**Search over share of Mo replaced by Nb for a target mean nearest-neighbour distance of MoN (NiAs type)**

I wanted to find the share of Mo replaced by Nb at which the mean nearest-neighbour distance of MoN (NiAs type) reaches 2.2337 Å, within 0.0030 Å, using r2SCAN calculations in the unnamed code. In this setup, runs are possible only at 0, 33.3, 50, 83.3 and 100 %.

At 83.3 %, the first result was 2.2179 Å. With the value too low and only one run done, I chose 100 % as a probe. It gave 2.2339 Å. The result lies within the tolerance of the target, so no further runs are needed. By interpolation between the runs, the value would equal 2.2337 Å at about 99.8 %.